## Finding the biaxial strain in the (001) plane that gives ZnAl2O4 (spinel) a chosen mean nearest-neighbour distance

Using LAMMPS 22 Jul 2025 with rigid-ion Morse, we search for the biaxial strain in the (001) plane at which ZnAl2O4 (spinel) reaches a mean nearest-neighbour distance of 1.9052 Å, within 0.0010 Å. Calculations are available only at the following settings: -2.4, -1.6, -0.8 and 0 %.

The first run, at 0 %, gives 1.9142 Å.

The value so far is too high. Since stretching a crystal usually moves its atoms apart, the next setting should lie on the side this indicates, so we try −0.8 %. It gives 1.9048 Å.

The search therefore ends after two runs, since the result is within the tolerance.